We seek the biaxial strain in the (001) plane that brings the band gap of SnO (Pmn2_1) to 1.654 eV. The tolerance is 0.010 eV. Calculations use r2SCAN+rVV10 in the unnamed code. Calculations are available only at -2, -1, 0, +1 and +2 %.

The first run, at −1 %, gives 1.613 eV.

The value lies below the target. A second run, at +1 %, gives 1.709 eV and shows the direction.

The last two runs suggest, by a straight line, about −0.1 %. The closest setting we can use is 0 %. It yields 1.661 eV.

It matches the target of 1.654 eV within the tolerance. No further runs are needed.